### Screening crystals of four elements for a set value of band gap

The search concerns 11 crystals of four elements. The aim is to find one with a band gap of 4.693 eV ± 0.200 eV, calculating the candidates one at a time with HSE06@PBE in GPAW 26.7.0. Relaxation of the structures was done separately, with PBE, before the present calculations. The table gives the known mean atomic mass for every candidate.

| candidate | mean atomic mass (u) |
|---|---|
| ZrSnPb2O6 (Pmm2) | 72.0 |
| Al2GaAsP2 (Cm) | 43.4 |
| Sr3CdPtO6 (R-3c) | 60.6 |
| Li2TaNbO6 (Fm-3m) | 38.4 |
| Mg4HfSiO8 (C2/m) | 30.8 |
| LuYAl2O6 (R3) | 41.4 |
| Na5Sb5P6H2 (Cm) | 50.6 |
| CsBaI2Cl (P4/mmm) | 111.9 |
| Ba2TaSbS6 (R-3) | 77.0 |
| Al5GaWO12 (P1) | 30.6 |
| Pb3TeSeS (P3m1) | 143.4 |

Previous results for crystals of four elements relate the two properties. Those with a higher mean atomic mass mostly have a smaller band gap, and this directs the choice.

Li2TaNbO6 is calculated first and gives a band gap of 3.783 eV.

This is too low, so a crystal with a lower mean atomic mass is next: Al5GaWO12, with 30.6 u. It gives 4.827 eV.

This crystal is the one sought, and the search ends.